The aim was to find, among 10 crystals of space group Immm, a crystal with a Fermi velocity of 3.6 ×10⁵ m/s within 0.1 ×10⁵ m/s. Calculations used LAK in VASP, one candidate after another. We took the structures from earlier relaxations with r2SCAN.

The table lists the mean atomic mass of each candidate, which was already known.

```
candidate  mean atomic mass (u)
VPt2                     147.03
TaPd2                    131.26
Nb3Al                     76.43
Pd2Mo                    102.93
AlMo3                     78.71
Ta2AlGe                  115.38
AlRu3                     82.55
Ta2SiGe                  115.65
TiPd2                     86.90
NbPd2                    101.92
```

Among crystals of space group Immm, a higher mean atomic mass mostly goes with a higher Fermi velocity, according to earlier results. This trend guided the search.

TaPd2 was calculated first. It gives 5.4 ×10⁵ m/s.

The result exceeds the target. NbPd2, with its lower mean atomic mass of 101.92 u, gives 5.8 ×10⁵ m/s.

The result for NbPd2 runs against the expected trend. So the mean atomic mass does not fully determine the outcome. To lower the result, we chose Nb3Al, whose mean atomic mass is lower (76.43 u). This gives 3.6 ×10⁵ m/s.

The result lies within the tolerance. This crystal is the one sought for a target of 3.6 ×10⁵ m/s, found after three runs.